It is to be determined which of 11 crystals that contain lithium reaches an exciton binding energy of 0.528 eV, with a tolerance of 0.070 eV. The calculations are run one candidate at a time in VASP, with G0W0+BSE. The crystal structures had been relaxed with HSE06 before these calculations. From earlier calculations, the following values of refractive index at 589 nm with excitons are available for the candidates:

| candidate | structure | refractive index at 589 nm, with excitons |
|---|---|---|
| Li8TiSnO8 | Amm2 | 1.775 |
| Na3LiC2O6 | P-6m2 | 1.521 |
| Li8ZrSnO8 | Amm2 | 1.788 |
| Li2CO3 | P6_3/mmc | 1.611 |
| Li8GeSnO8 | Amm2 | 1.739 |
| LiNbO3 | R3c | 2.272 |
| LiTaO3 | R3c | 2.294 |
| Li2SiF6 | P321 | 1.367 |
| NaLi3C2O6 | P-3m1 | 1.569 |
| Li2SnF6 | P321 | 1.420 |
| Li8SiSnO8 | Amm2 | 1.698 |

Earlier results for crystals that contain lithium show that those with a higher refractive index at 589 nm with excitons mostly have a smaller exciton binding energy. This was used to guide the choice of candidates. For Li8ZrSnO8, the first candidate, an exciton binding energy of 1.376 eV is calculated. Since the value is too high, a higher refractive index at 589 nm with excitons is looked for. LiNbO3 (2.272) is chosen and gives 0.720 eV. With the result above the target, LiTaO3 is calculated next, as its refractive index at 589 nm with excitons of 2.294 is higher. This yields 0.572 eV. Since the result lies within the tolerance of the target, the search among the crystals is ended here, after three runs.